## Finding the biaxial strain in the (0001) plane that gives WMoSe4 (P-6m2) a chosen band gap

The aim is to find the biaxial strain in the (0001) plane at which the band gap of WMoSe4 (P-6m2) reaches 0.94 eV, within 0.02 eV. Calculations with GFN1-xTB in tblite answer this. Each calculation must use one of the settings -1, 0, +1 and +2 %. Settings outside this list are not available.

The first run, at 0 %, gives 1.10 eV.

The result lies above the target. To find the direction, a second run follows at +2 %, giving 0.78 eV.

Following a straight line through the two latest results, the target should lie near +1.0 %. The run is made at +1 % and yields 0.93 eV.

The target was 0.94 eV, and this result lies within the tolerance. The search therefore ends.